### Identifying a crystal with a given minimum direct gap among crystals with the cubic perovskite structure

Using revPBE in FLEUR MaX-R8.1, we calculated the minimum direct gap for one candidate at a time in order to find which of 8 crystals with the cubic perovskite structure reaches 2.9 eV within 0.2 eV. The geometries were taken from earlier relaxations performed with PBE.

Below, the candidates are listed together with their previously known mean atomic mass.

```
candidate  mean atomic mass (u)
BaTiO3                       47
KMgF3                        24
BaSnO3                       61
CsMgF3                       43
PbZrO3                       69
MgAgF3                       38
SrZrO3                       45
CsPbBr3                     116
```

Earlier data for crystals with the cubic perovskite structure suggest that the mean atomic mass and the minimum direct gap vary in opposite directions: where the mean atomic mass is higher, the minimum direct gap is mostly smaller. The choice of candidates followed this pattern.

1. BaTiO3 was calculated first, with a minimum direct gap of 1.9 eV.
2. Since the value was too low, MgAgF3 was calculated next, its mean atomic mass of 38 u being lower. The result was 2.8 eV.

This crystal thus satisfies the target of 2.9 eV and concludes the search.